Task: find the biaxial strain in the (001) plane that gives FeAl2O4 (spinel) a mean nearest-neighbour distance of 1.922 Å, within 0.001 Å. The answer comes from PBEsol calculations done in VASP 6.6.1. The available settings are 0, +0.75, +1.5 and +2.25 %, and no others can be run.

The first run, at +1.5 %, gives 1.919 Å.

The result is too low, but a single run does not show the direction. The next run, at +0.75 %, gives 1.923 Å.

That meets the target within the tolerance, so the search finishes with two runs.